## Which of the crystals of space group C2 that contain tin meets the mean nearest-neighbour distance requirement

Which of 10 crystals of space group C2 that contain tin has a mean nearest-neighbour distance of 2.43 Å, within 0.03 Å? To answer this, the mean nearest-neighbour distance is calculated with PBEsol in GPAW 26.7.0 for one candidate after another. For each candidate, the mean atomic mass is already known and is given in the following table.

| candidate | mean atomic mass (u) |
|---|---|
| ZnGe2SnO7 | 40.1 |
| Ge2SnS6 | 50.7 |
| ZrHfSn2Se8 | 94.9 |
| SiGe4Sn | 72.9 |
| GeSnSe2S2 | 68.9 |
| Si2GeSn3N8 | 42.6 |
| Si3SnO8 | 27.6 |
| Mg2Ag4GeSnSe8 | 81.4 |
| SiGeSn2O8 | 38.8 |
| Si2GeSnO8 | 31.3 |

For crystals of space group C2 that contain tin, earlier results indicate that the mean nearest-neighbour distance is mostly larger where the mean atomic mass is higher. The choice of candidates follows this trend.

A first calculation for Ge2SnS6 gives a mean nearest-neighbour distance of 2.26 Å.

This is too low, so the next candidate has a higher mean atomic mass: GeSnSe2S2, whose mean atomic mass is 68.9 u. It gives 2.31 Å.

That is too low. A candidate with a higher mean atomic mass is needed, so SiGe4Sn (72.9 u) comes next and gives 2.48 Å.

After three runs, the search ends without a match. The results so far, together with the rule that guided the search, place the wanted crystal at a mean atomic mass between 68.9 u and 72.9 u. None of the remaining candidates falls in that range. The closest result was that of SiGe4Sn, at 2.48 Å.